### The volume per atom of crystals of space group I-4m2 and the search for a target value

The question was which of 12 crystals of space group I-4m2 would reach a volume per atom of 20.2 Å³, to within 0.3 Å³. To answer it, the volume per atom was calculated for one candidate after another with r2SCAN+D3(BJ), using GPAW 26.7.0.

For all candidates, the mean atomic mass was already available, as shown in the table.

<table>
<tr><th>candidate</th><th>mean atomic mass (u)</th></tr>
<tr><td>Al3As2P</td><td>43.63</td></tr>
<tr><td>Ga2TlP3</td><td>72.79</td></tr>
<tr><td>AlGa2Sb3</td><td>88.62</td></tr>
<tr><td>Ge2CO2</td><td>37.85</td></tr>
<tr><td>In2TlP3</td><td>87.82</td></tr>
<tr><td>AlGa2As3</td><td>65.20</td></tr>
<tr><td>Al2GaAs2P</td><td>50.75</td></tr>
<tr><td>In3As2P</td><td>87.55</td></tr>
<tr><td>AlGa2As2P</td><td>57.87</td></tr>
<tr><td>Ga3SbP2</td><td>65.48</td></tr>
<tr><td>Ga3SbAs2</td><td>80.13</td></tr>
<tr><td>Al3SbAs2</td><td>58.76</td></tr>
</table>

Among crystals of space group I-4m2, a higher mean atomic mass had mostly come with a larger volume per atom in earlier results, so this trend was followed when picking candidates.

1. The first calculation was for Ge2CO2, and the result was 11.8 Å³.
2. Since the result was below the target, I moved to a higher mean atomic mass and took Ga3SbAs2 (80.13 u). This gave 24.4 Å³.
3. A linear estimate based on the last two results gave a mean atomic mass of about 66.04 u. The closest remaining candidate, Ga3SbP2 at 65.48 u, gave 22.7 Å³.
4. From a straight line through the last two results, the target corresponded to a mean atomic mass of about 43.94 u. Among the candidates left, Al3As2P was nearest at 43.63 u. Its result was 21.8 Å³.

The search was stopped because no untried candidate had a mean atomic mass between 37.85 u and 43.63 u, which was the range where the results and the search rule placed the wanted crystal. The nearest value found was 21.8 Å³, for Al3As2P.